The target is a minimum direct gap of 2.850 eV for Si3Ge3N8 (P-6), within 0.040 eV, and the variable to adjust is the biaxial strain in the (0001) plane. Each run was a calculation with PBE+D3 in CP2K 2026.2. Only a fixed set of settings was available for the calculations, namely -2, -1, 0, +1 and +2 %, so the answer has to be one of these.

The first run, at 0 %, gives 3.058 eV. Since this is too high and a single run gives no direction, a second run followed at -1 %, giving 3.239 eV. The last two runs, joined by a straight line, point to about +1.1 %. At +1 %, the closest setting to that, the value is 2.828 eV. The result is within the tolerance of the target, so the search finished after three runs.